### Selection of films that contain boron by density of states near the Fermi level

Which of 12 films that contain boron has a density of states near the Fermi level of 0.466 states/eV per atom, within a tolerance of 0.020 states/eV per atom? To answer this, the density of states near the Fermi level is computed for each candidate in turn with PBE in VASP 6.6.1.

Previous calculations have established the mean nearest-neighbour distance of each candidate, and these values are summarized in the table.

```
candidate     crystal structure                    film  mean nearest-neighbour distance (Å)
Fe4B3(001)                 C2/c                   7.5 Å                                 1.93
OsB2(100)                  Pmmn                   5.8 Å                                 1.87
AlCo2B(110)                   –   8 Å, B at the surface                                 2.20
FeCoB(110)                 Fmmm                   3.6 Å                                 1.96
CoNiB(110)                 Fmmm                   7.2 Å                                 2.03
Pd2BC2(110)              I4/mmm                   6.1 Å                                 1.70
FeB(001)                   Pnma                   8.0 Å                                 1.91
LaB6(110)                 Pm-3m                   5.9 Å                                 1.88
Ga2B5N7(110)                  –  9 Å, Ga at the surface                                 1.61
VB(110)               rock salt                  10.6 Å                                 2.11
Be2B(110)          antifluorite                   9.7 Å                                 1.94
FeNiB2(010)                Amm2                   7.3 Å                                 1.93
```

Among films that contain boron, previous calculations indicate that a larger mean nearest-neighbour distance generally accompanies a higher density of states near the Fermi level. The search is directed accordingly.

The first candidate is FeB(001), and its density of states near the Fermi level comes out at 0.639 states/eV per atom. As the result is too high, OsB2(100) is chosen next, its mean nearest-neighbour distance of 1.87 Å being smaller. It produces 0.335 states/eV per atom. A linear estimate from the last two results puts the target near a mean nearest-neighbour distance of 1.89 Å. Of the candidates still available, LaB6(110), at 1.88 Å, is closest, and its calculation yields 0.482 states/eV per atom. This crystal thus satisfies the condition of the search, which ends here.